Searching among crystals of space group R-3m for a target band gap

The task is to find, among 10 crystals of space group R-3m, a crystal whose band gap is 4.046 eV to within 0.100 eV. Candidates are computed one by one with GLLB-SC in GPAW. Note for reference: the atomic positions and cells were relaxed with PBEsol before these calculations were run.

The candidates and their known mean atomic masses are as follows.

| candidate | mean atomic mass (u) |
|---|---|
| Sr2PCl | 60.42 |
| Ti3Zn2O8 | 30.95 |
| Mg2NCl | 24.52 |
| SiGe | 50.36 |
| MgPbSe2 | 97.36 |
| NaSbTe2 | 99.99 |
| Ba2PCl | 85.27 |
| Zn2AlGa3O8 | 35.35 |
| Ge3Sn3N8 | 49.01 |
| Ca2PCl | 36.65 |

The choice is guided by what earlier results show for crystals of space group R-3m, namely that a higher mean atomic mass mostly comes with a smaller band gap.

1. Our first choice is Ge3Sn3N8. Its band gap is 1.899 eV.
2. Since this falls short, we choose a candidate with a lower mean atomic mass, namely Ti3Zn2O8 (30.95 u). Its result is 3.991 eV.

This result is within the tolerance of the target value, so the search stops, having needed two runs.